Screening crystals of three elements for a crystal with a given effective hole mass

The aim is to find which of 11 crystals of three elements has an effective hole mass of 0.754 mₑ within 0.090 mₑ. Calculations with PW91 in SIESTA treat the candidates one after the other. A preceding relaxation with PBEsol provides the crystal structures used here.

For each candidate, the minimum direct gap is known from earlier calculations, as the following table shows.

| candidate | structure | minimum direct gap (eV) |
|---|---|---|
| VGaC2 | P6_3mc | 1.0 |
| KBiO2 | R-3m | 1.7 |
| Ag3SbS3 | R3c | 1.1 |
| YNbO4 | P-42_1m | 2.6 |
| Ga2CdTe4 | I-4 | 1.2 |
| ScAlN2 | R-3m | 2.6 |
| Si3PbC4 | Cm | 1.7 |
| SnSiO4 | C222_1 | 3.0 |
| Mg4ZnO5 | R-3m | 3.5 |
| Mg3AsN | Pnma | 1.5 |
| Sr3AsN | Pnma | 0.7 |

For crystals of three elements, a larger minimum direct gap mostly goes with a larger effective hole mass in earlier results. We use this trend to choose the next candidate. Our first calculation, for Sr3AsN, gives 0.445 mₑ. To bring the value up, we move to VGaC2, which has a larger minimum direct gap (1.0 eV). Its result is 0.780 mₑ. This crystal fulfils the criterion, which concludes the search.